I looked for the pressure at which the change in volume per atom of MgSn5O6 (P4mm) comes to −9.62 %, within 0.50 %, using r2SCAN+D3(BJ) in VASP. Settings other than 2, 4, 6 and 8 GPa cannot be run.

The first setting is 8 GPa. The result is −14.78 %. With the first run at the limit of the range giving a value that was too low, every remaining setting lies on one side of it. Next in line was 4 GPa, which gave −9.47 %. That is within the tolerance of the target, so the search ends here. Interpolated between the runs, the value −9.62 % falls at about 4.11 GPa.